Mean nearest-neighbour distance of TiFe2 (P6_3/mmc) tuned by biaxial strain in the (0001) plane

Aim of this series: the biaxial strain in the (0001) plane giving TiFe2 (P6_3/mmc) a mean nearest-neighbour distance of 2.378 Å within 0.005 Å, found from runs with SevenNet-l3i5 in SevenNet 0.13.0. We could run the calculations at -4.5, -3, -1.5 and 0 %, and at no other settings.

The first run, at 0 %, gave 2.471 Å. So far the result was too high. It is known that stretching a crystal usually moves its atoms apart. On that basis −1.5 % was chosen next. It gave 2.431 Å. Fitting a straight line to the last two runs gave about −3.5 %. The closest setting on hand, −3 %, was run next and gave 2.402 Å. From a straight line through the last two points, the target lay at about −4.2 %. At −4.5 %, the nearest available setting, the result was 2.379 Å. The search ended here, since the result was inside the tolerance. Total: four runs.

Runs, in the order made:

```
strain (%)  mean nearest-neighbour distance (Å)
0                                         2.471
−1.5                                      2.431
−3                                        2.402
−4.5                                      2.379
```